### How to search crystals that contain tellurium for a target density

Which of these 14 crystals that contain tellurium has a density of 7.9 g/cm³, to within 0.1 g/cm³? To find out, we calculate the density for one candidate at a time, using PBEsol in SIESTA 5.4.2.

Before we start, it helps to look at the known mean atomic mass of each candidate, listed below.

| candidate | mean atomic mass (u) |
|---|---|
| PdTe (rock salt) | 117 |
| Cd3Te2S (I4/mmm) | 104 |
| CdHgTeSe (Pmm2) | 130 |
| Zn3Te2Se (Immm) | 88 |
| Zn4Te3S (P-43m) | 85 |
| ZnHg2Te3 (P3m1) | 142 |
| Cd4Te2SeS (Cm) | 102 |
| Hf2SiGeTe8 (Pmmm) | 123 |
| Ga3In5Te8 (C2) | 113 |
| Li2GaPTe (P4/mmm) | 48 |
| CuTe (zinc blende) | 96 |
| Cd4TeSeS2 (R3m) | 90 |
| Zn3HgTe2S2 (P3m1) | 90 |
| Hg4Te3Se (R3m) | 158 |

Earlier calculations on crystals that contain tellurium show a trend that guides our choice: crystals of this kind with a higher mean atomic mass mostly have a higher density. Our first choice is Zn3Te2Se, and the calculation gives 6.8 g/cm³. Since the value is too low, a crystal with a higher mean atomic mass is chosen next. This is Ga3In5Te8, with 113 u, and it gives 6.2 g/cm³. Here the rule of thumb fails: Ga3In5Te8 takes us away from the target. The mean atomic mass is a useful guide, but not the only thing that counts. We go on to the next step. Since the value is too low, a crystal with a higher mean atomic mass is chosen next. This is ZnHg2Te3, with 142 u, and it gives 7.4 g/cm³. The last two results define a straight line, and that line meets the target at a mean atomic mass of about 154 u. Of the remaining candidates, Hg4Te3Se, with 158 u, is the best match. It gives 7.9 g/cm³. This lies close enough to 7.9 g/cm³, so the search ends with this crystal after four runs.